Using LAK in VASP, we look for the biaxial strain in the (001) plane at which SnPb4Se5 (I4/mmm) has a band gap of 0.81 eV, give or take 0.01 eV. The settings we can compute are limited to -2, -1, 0, +1 and +2 %.

The starting point is 0 %, with a result of 0.72 eV.

That is too low, and one run does not tell us which way to go, so we try a second run at +2 %. It gives 0.81 eV.

That falls within the tolerance, which finishes the search after two runs.